Screening crystals of space group P-4m2 by maximum zone-centre phonon frequency without LO shift

Among 11 crystals of space group P-4m2, we look for one with a maximum zone-centre phonon frequency without LO shift of 662.76 cm⁻¹ ± 10.00 cm⁻¹. Candidates are calculated one by one with PBEsol in VASP. From earlier calculations, the candidates have the following mean nearest-neighbour distances:

```
candidate   mean nearest-neighbour distance (Å)
Al5GaSb6                                  2.666
Ga3CuP2Te2                                2.434
NbBiO4                                    2.123
GaBiN2                                    2.080
ZrSnC2                                    2.186
HfNbO4                                    2.048
InAlSb2                                   2.717
Ga2AsN                                    2.134
Hg4TeS3                                   2.594
WSiGe2                                    2.415
TaVO4                                     1.986
```

The choice follows a trend from earlier results for crystals of space group P-4m2: where the mean nearest-neighbour distance is larger, the maximum zone-centre phonon frequency without LO shift is mostly lower.

The first candidate is WSiGe2, with a maximum zone-centre phonon frequency without LO shift of 320.67 cm⁻¹. The result lies below the target. A crystal with a smaller mean nearest-neighbour distance comes next, TaVO4 (1.986 Å), and gives 697.61 cm⁻¹. A linear estimate from the last two results places the target near a mean nearest-neighbour distance of 2.026 Å. The closest candidate left is HfNbO4, at 2.048 Å, which yields 657.09 cm⁻¹. The result meets the target, so this crystal ends the search.